### Share of Si replaced by Ge needed to reach a target Young's modulus in Si (diamond)

The task is to find the share of Si replaced by Ge at which Si (diamond) has a Young's modulus of 115.16 GPa, to within 2.00 GPa. The calculations use PBEsol in GPAW 26.7.0. Keep in mind that runs exist only for 0, 25, 62.5, 75 and 100 %, so the answer must be one of these settings.

The search starts at 25 %, and the value there is 143.41 GPa. That lies too high. To learn which way the value moves, a second run is made at 0 %. It gives 150.76 GPa. That moved away from the target. We therefore turn to the other side and try 62.5 %, obtaining 132.12 GPa. Since the last step helped but fell short, we move further, to 100 %, where the value is 115.33 GPa. Since this lies within the tolerance, the search is finished.